Search over biaxial strain in the (001) plane for a set in-plane stress of AgP2 (P2_1/c)

Question: at which biaxial strain in the (001) plane does the in-plane stress of AgP2 (P2_1/c) reach -2.069 GPa, within 0.200 GPa? Calculations with PET-MAD-S 1.6 in UPET are used to find out. Runs can be done only at -2, -1, +1 and +2 %.

At -1 % the result is -0.979 GPa.

Current value too high. As more stretching needs more tensile stress, -2 % is the setting to try now. It gives -2.036 GPa. Close enough to -2.069 GPa. Stopped after two runs.